Searching crystals that contain selenium for a wanted effective hole mass

The aim here is to find, among 10 crystals that contain selenium, one with an effective hole mass of 0.43 mₑ to within 0.01 mₑ. Each candidate is calculated in turn using PBE in FLEUR. We used crystal structures relaxed earlier with PBEsol.

From earlier calculations, we have the following values of band gap for the candidates.

| candidate | structure | band gap (eV) |
|---|---|---|
| CaSe | rock salt | 1.973 |
| SrSe | rock salt | 2.162 |
| BaSe | rock salt | 1.967 |
| ZnCdSe2 | P3m1 | 0.778 |
| MgSe | rock salt | 1.821 |
| Y2Se2S | P-6m2 | 0.852 |
| La8TeSe2SO8 | C2/m | 2.228 |
| ZnCdSe2 | P-4m2 | 0.861 |
| Ba4GeTe4Se | R3m | 0.821 |
| CdSe | zinc blende | 0.600 |

Among crystals that contain selenium, earlier results indicate that the band gap and the effective hole mass tend to rise together. This is used to guide the choice.

Our first calculation, for CaSe, yields 0.39 mₑ. With the result below the target, we try SrSe, whose band gap of 2.162 eV is larger. Its result is 0.42 mₑ. This is the crystal we were looking for, so the search stops here.